Pressure as a route to a target volume per atom in InPd (CsCl type)

At which pressure does the volume per atom of InPd (CsCl type) reach 16.062 Å³, within 0.050 Å³? Calculations with PBEsol in GPAW 26.7.0 answer this. Runs can only be done at 0, 2.5, 5, 7.5 and 10 GPa.

A first run at 0 GPa gives 17.084 Å³. The current result is too high, and pressure lowers the volume per atom. The search therefore continues with 2.5 GPa, which gives 16.795 Å³.

A straight line through the last two points crosses the target at about 8.8 GPa. Of the available settings, 10 GPa is nearest. It gives 16.077 Å³. That lies within the tolerance around the target of 16.062 Å³. The search stops here.